The question is at which biaxial strain in the (100) plane the band gap of GeSnO4 (P2/c) reaches 1.87 eV, within 0.02 eV. We answer it with PBEsol calculations in VASP. In this protocol, the allowed settings are fixed to -3.6, -2.4, -1.2 and 0 %. Intermediate settings cannot be run.

We start at 0 % and obtain 1.53 eV. We started at the edge of the range of settings, and the value obtained there falls short of the target. This leaves only one side open. The second step therefore takes -1.2 %, and the calculation returns 1.68 eV. The last two runs, joined by a straight line, point to roughly -2.7 %. At -2.4 %, the nearest setting available, the result is 1.78 eV. A straight line through the last two runs reaches the target at about -3.5 %. The nearest available setting is -3.6 %, which gives 1.86 eV. This lies within the tolerance around the target of 1.87 eV, so the search ends after four runs.